# Picking a crystal by longitudinal speed of sound among crystals that contain rhodium

The question is which of 8 crystals that contain rhodium has a longitudinal speed of sound of 5.8 km/s, within 0.1 km/s. I calculated the longitudinal speed of sound with MACE-MPA-0 in MACE, one candidate at a time. Known mean atomic mass for all candidates:

```
candidate  structure  mean atomic mass (u)
EuRh2SiAs       Cmcm                 92.16
CoRh         WC type                 80.92
FeNi2Rh         P3m1                 69.04
LaInRh2Sb       I4mm                116.26
Al2RhRu      Heusler                 64.49
Mn2Ni3Rh3      P-4m2                 74.34
Rh8Mo         I4/mmm                102.14
TiAl2Rh       P4/mmm                 51.19
```

Looking at earlier results for crystals that contain rhodium, those with a higher mean atomic mass tend to have a lower longitudinal speed of sound. I used that to pick candidates.

Al2RhRu comes first, at 7.1 km/s. Too high. Moving to a higher mean atomic mass, the next candidate is EuRh2SiAs (92.16 u), which gives 4.2 km/s. The linear estimate from the last two results is a mean atomic mass of about 76.89 u. Mn2Ni3Rh3 comes closest among those left, with 74.34 u, and gives 5.8 km/s. This crystal fits 5.8 km/s, which means the search is over after three runs.